Choosing the pressure that gives MgO (rock salt) a target volume per atom

At which pressure does MgO (rock salt) reach a volume per atom of 9.189 Å³, within 0.040 Å³? This is answered with rigid-ion Morse calculations in LAMMPS. Only the settings 0, 5, 10 and 20 GPa are available for calculation.

A first calculation at 0 GPa gives 9.530 Å³.

The search has so far given a value that is too high. We used the fact that pressure lowers the volume per atom to choose the next setting. That setting is 10 GPa. The result is 9.045 Å³.

Drawing a straight line through the last two runs gives about 7.0 GPa. At 5 GPa, the nearest available setting, the result is 9.269 Å³.

The settings 5 GPa and 10 GPa are neighbours among those available. The target of 9.189 Å³ lies between their results. Neither result is within the tolerance. The closer one comes from 5 GPa, with 9.269 Å³. A straight line between the two results reaches the target at about 6.8 GPa.